Suppose we need the band gap of Ba2SnO4 (I4/mmm) to be 2.741 eV, to within 0.007 eV. At which strain along [110] under uniaxial stress does that happen? Calculations with PBEsol in VASP can tell us. Keep in mind that runs can only be done at the following settings: -1, 0, +1 and +2 %.

At +1 %, the first run comes out at 2.728 eV. The value is too low. To learn which way to move, we need a second point, so we run at 0 % and get 2.761 eV. No setting gives a result within the tolerance. The two neighbours 0 % and +1 % have results on either side of the target of 2.741 eV, and +1 % is the closer of them with 2.728 eV. A straight line between the two results would meet the target at about +0.6 %.